# Search for the biaxial strain in the (110) plane that yields a target minimum direct gap in TiSiC2 (P-4m2)

The biaxial strain in the (110) plane required for the minimum direct gap of TiSiC2 (P-4m2) to reach 0.34 eV, within a tolerance of 0.01 eV, is located by a series of LDA runs in CP2K 2026.2. Runs could be performed at -2.4, -1.6, -0.8 and 0 % only.

An initial run at 0 % yields 0.24 eV.

The value from the first run at an extreme setting was found to be too low, which left settings on one side only. -1.6 % was taken next and gave 0.34 eV. With this value, the target of 0.34 eV is reached within the tolerance after two runs, and the search was stopped.